We look for the thickness of a film with (100) faces that brings the minimum direct gap of GeO2 (rutile) to 2.28 eV, within 0.04 eV, using revPBE calculations in GPAW 26.7.0. A prior relaxation with PBE fixes the crystal structures used here. Each candidate setting must come from this list: 6.7, 11.2, 15.6 and 20.1 Å.

We start at 11.2 Å and obtain 1.86 eV. We are below the target but cannot yet tell which way to move, so the next run uses 20.1 Å and returns 1.54 eV. Since the step worsened the result, the next run lies on the opposite side, at 6.7 Å. It gives 2.28 eV. This one is within the tolerance, and the search finishes.